## Searching crystals of space group P4/nmm that contain germanium for a given maximum zone-centre phonon frequency without LO shift

The goal: among 8 crystals of space group P4/nmm that contain germanium, find a maximum zone-centre phonon frequency without LO shift of 415 cm⁻¹. Within 7 cm⁻¹ is fine. The maximum zone-centre phonon frequency without LO shift comes from r2SCAN, run in the unnamed plane-wave code, candidate by candidate.

First, the bulk modulus of each candidate. These come from earlier calculations.

```
candidate  bulk modulus (GPa)
ZrGeTe                   41.3
VSiGe                   160.4
WSiGe                   207.9
RuSiGe                  164.3
TiRuGe                  146.2
TaRuGe                  191.1
NaZnGe                   38.1
MoSiGe                  193.5
```

We look at earlier results for crystals of space group P4/nmm that contain germanium. Those with a higher bulk modulus mostly show a higher maximum zone-centre phonon frequency without LO shift. So we choose with that in mind.

The first run is NaZnGe, and it gives 195 cm⁻¹. Too low. So next we want a higher bulk modulus. That's MoSiGe, at 193.5 GPa. It gives 402 cm⁻¹. Linear estimate: a bulk modulus of about 203.3 GPa. Closest remaining: WSiGe, at 207.9 GPa. Value: 413 cm⁻¹. That is close enough to 415 cm⁻¹. We are done after three runs.